The maximum zone-centre phonon frequency without LO shift across crystals of space group P4/mmm and the search for a target value

The task is to find, among 14 crystals of space group P4/mmm, a crystal whose maximum zone-centre phonon frequency without LO shift is 182 cm⁻¹, within 20 cm⁻¹. Each candidate is calculated in turn with PET-MAD-S 1.6 as implemented in UPET. The volume per atom of each candidate is known from earlier calculations and is listed in the following table.

```
candidate,volume per atom (Å³)
Al3CuRu2,13.147
SnPbTeS,29.883
TiNb3,17.927
ScGaN2,10.509
TiVZn6,13.983
LiInO,13.204
CuGePF,14.859
MgPbS2,22.910
TiGa,15.484
Ge2Pb2TeSe2S,27.195
LaH2F,25.715
GaBiN2,13.584
IrW,14.951
YHfRu2,18.330
```

For crystals of space group P4/mmm, earlier results indicate that the maximum zone-centre phonon frequency without LO shift is mostly lower when the volume per atom is larger. The search makes use of this.

Starting with LaH2F, we obtain a maximum zone-centre phonon frequency without LO shift of 1057 cm⁻¹.

The result lies above the target. Moving to a larger volume per atom, we calculate SnPbTeS (volume per atom 29.883 Å³) and find 100 cm⁻¹.

With the result below the target, we continue with Ge2Pb2TeSe2S, whose volume per atom is smaller at 27.195 Å³. It gives 174 cm⁻¹.

This crystal is therefore the one that was sought, and the search ends after three runs.